Question: at what pressure does the volume per atom of TaNb2N3 (C2/m) reach 10.517 Å³, within 0.030 Å³? I answered this with PET-OMat-S calculations in UPET. There are no runs outside 0, 5, 10 and 15 GPa, so intermediate settings cannot be checked.

At 5 GPa the result is 10.884 Å³.

The value so far is too high. Since pressure lowers the volume per atom, the next setting to try is 15 GPa, which gives 10.537 Å³.

That is within the tolerance of the target, so the search stops here after two runs.